## Which of the crystals of space group F-43m has the wanted density

Question: which of 10 crystals of space group F-43m has a density of 6.244 g/cm³, within 0.300 g/cm³? The density is calculated with r2SCAN in the unnamed plane-wave code, one candidate at a time. The mean atomic mass is known for all candidates and is given here.

```
candidate   mean atomic mass (u)
TiAlCoRu                   58.71
ZrSiO4                     30.55
BaSrZrSnO6                 53.09
LiIn5Se8                   86.63
TaTeS                     113.54
CaLaAgTeO6                 51.05
MnCoRuSi                   60.76
Fe2IrSn                   105.66
Mg4HfSiO8                  30.84
AgAu2Pd                   152.06
```

Trend for crystals of space group F-43m: higher mean atomic mass, mostly higher density. Used to guide the search.

Starting with Fe2IrSn gives a density of 12.043 g/cm³. The result is above the target. BaSrZrSnO6 has a lower mean atomic mass (53.09 u) and is tried next. It gives 6.235 g/cm³. This crystal meets the target. Done.